### Searching among crystals of space group P2_1/m for a crystal with a chosen volume per atom

Which of 11 crystals of space group P2_1/m has a volume per atom of 12.9 Å³, to within 0.3 Å³? The volume per atom is calculated for one candidate after another with r2SCAN in the unnamed code.

The mean atomic mass is already known for each candidate and is listed below.

```
candidate  mean atomic mass (u)
ZrHfSi2                   81.47
Al2Ni                     37.55
Si3Ge                     39.22
Ga2AsP                    61.34
La2Si2O7                  40.54
Al2Cu                     39.17
HfTaSi2                  103.90
Y2Si2O7                   31.45
SiGeSn2                   84.53
LiSbS2                    48.21
ZrTiSi2                   48.82
```

In earlier results for crystals of space group P2_1/m, mean atomic mass and volume per atom mostly rise together: a higher mean atomic mass goes with a larger volume per atom. This guides the choice.

Starting with Ga2AsP, the calculation gives 21.7 Å³. Since the result is too high, Y2Si2O7 is chosen next for its lower mean atomic mass of 31.45 u, and it gives 12.9 Å³. With this result the crystal that was looked for has been found.